The density of states near the Fermi level of crystals that contain tantalum: looking for a target value

Which of 9 crystals that contain tantalum has a density of states near the Fermi level of 1.16 states/eV per atom, within 0.01 states/eV per atom? To find out, the density of states near the Fermi level was calculated for one candidate after another with HSEsol in the unnamed plane-wave code. All structures had first been relaxed with PBEsol, and these relaxed structures were then used for the calculations. The following table lists the known mean atomic mass of each candidate.

| candidate | structure | mean atomic mass (u) |
|---|---|---|
| TiTaNbN3 | Amm2 | 60.62 |
| TiTaSiC3 | Imm2 | 48.82 |
| TiTaWC3 | Imm2 | 74.78 |
| TiTaVC3 | Imm2 | 52.63 |
| TaNb7 | I4/mmm | 103.91 |
| TiTaNbC3 | Imm2 | 59.63 |
| TaNbVN3 | Amm2 | 61.14 |
| TaNbRuN3 | Amm2 | 69.49 |
| TiTa3N4 | P-6m2 | 80.84 |

Previous results indicate that, for crystals that contain tantalum, those with a higher mean atomic mass tend to have a higher density of states near the Fermi level as well. I used this to select the candidates.

The calculation for TiTaSiC3, the first candidate, gives 0.19 states/eV per atom. As this is too low, a crystal with a higher mean atomic mass was needed, and TaNb7, at 103.91 u, gives 1.16 states/eV per atom. This lies close enough to the target of 1.16 states/eV per atom, so the search ended with this crystal after two runs.